A sequence of runs with SCAN in GPAW 26.7.0 is carried out to identify the pressure at which the minimum direct gap of TiSnPb2O6 (Pmm2) equals 2.94 eV within 0.02 eV. The calculations were carried out on structures that had already been relaxed with PBEsol. The settings considered here are restricted to 0, 2, 4, 6 and 8 GPa.

At 0 GPa, a value of 2.69 eV is obtained. The first calculation used the setting at one end of the range and gave a value below the target. The search was accordingly restricted to the remaining side, where 4 GPa yielded 2.89 eV. The previous step fell short in the right direction. The next run is therefore made at 8 GPa, giving 3.03 eV. A linear estimate from the last two runs places the target near 5.4 GPa. The closest setting available is 6 GPa, and it yields 2.97 eV. The results for 4 GPa and 6 GPa lie on either side of 2.94 eV, and no other settings are available between them. Since both miss the tolerance, the search is concluded without success. The closer result, 2.97 eV, belongs to 6 GPa, and a linear estimate places the target near 5.2 GPa.